# The band gap of GaAlN2 (Pmn2_1) as a function of pressure

The task is to find the pressure at which GaAlN2 (Pmn2_1) has a band gap of 2.789 eV, to within 0.010 eV. Calculations with TPSS, run in VASP, are used for this. The admissible settings are 0, 2, 4 and 6 GPa, and no values between them are computed.

At 6 GPa, the starting point, the result is 2.991 eV. An extreme setting was used first, and the value it produced is above the target. Because no setting lies further out, the search proceeds inward to 4 GPa, which gives 2.926 eV. A straight line through the last two runs reaches the target at about -0.2 GPa. The nearest available setting is 0 GPa, which gives 2.786 eV. The target is reached within the tolerance after three runs, and the search ends here.